### Setting the mean nearest-neighbour distance of GaCuSeO (R3m) by pressure

At which pressure does the mean nearest-neighbour distance of GaCuSeO (R3m) reach 2.1014 Å, within 0.0030 Å? MACE-MPA-0 calculations in MACE answer this. Only the settings 0, 1.5, 3 and 6 GPa can be computed.

The search starts at 0 GPa, which gives 2.1582 Å.

So far the result is too high. Because pressure usually brings the atoms closer together, the search moves to 1.5 GPa. The result there is 2.1424 Å.

Drawing a straight line through the last two points puts the target near 5.4 GPa. At 6 GPa, the nearest available setting, the value is 2.1016 Å.

The result lies close enough to 2.1014 Å, within the tolerance, and the search is complete.